## Reaching a chosen lattice parameter b in SrCuPbO3 (Imm2) by adjusting the pressure

We determine the pressure at which the lattice parameter b of SrCuPbO3 (Imm2) reaches 3.8988 Å within 0.0040 Å, using PBEsol calculations in VASP. We considered exclusively the values 0, 2.5, 5 and 10 GPa.

We start at 0 GPa and obtain 3.9333 Å. Because pressure usually shortens the lattice parameters, a result that is too high points to 2.5 GPa as the next setting. This run gives 3.9100 Å.

The last step went the right way but not far enough, so 10 GPa is next. It gives 3.8566 Å. Linear estimation from the last two points suggests about 4.1 GPa, so 5 GPa is run next, yielding 3.8898 Å. Between the adjacent settings 2.5 GPa and 5 GPa, the results enclose the target of 3.8988 Å. Neither lies within the tolerance, however. The best available setting is 5 GPa, giving 3.8898 Å. A linear estimate puts the target at roughly 3.9 GPa.